Problem: find the share of Ge replaced by Sn for which the Young's modulus of Si11Ge3C2 (Cm) is 87.2 GPa, within 1.0 GPa. Method: calculations with MACE-MPA-0, carried out in MACE. We are restricted to runs at 0, 33.3, 66.7 and 100 %.

We start at 100 %. The result is 74.4 GPa. Next comes 66.7 %, which gives 77.1 GPa. It is chosen because the first run, made at the extreme setting, gave a value that was too low, so only settings on the opposite side are left to try. The last step went the right way but not far enough, so the next run is at 0 %, further on. It gives 98.6 GPa. A straight line through the last two runs reaches the target at about 35 %. The nearest available setting is 33.3 %, which gives 86.9 GPa. Since this value lies within the tolerance, no further run is needed.